In this part we want to find the pressure at which the mean nearest-neighbour distance of Ge2SeS (R-3m) reaches 2.7456 Å, within 0.0010 Å. To answer this we ran calculations with PBE in CP2K. Only the settings 0, 0.5, 1 and 2 GPa were possible for the runs.

The first run, at 0.5 GPa, gives 2.7530 Å. So far the value is too high. We know that pressure usually brings the atoms closer together, so the next step was 1 GPa, which gave 2.7458 Å. This meets the target of 2.7456 Å within the tolerance, which ends the search.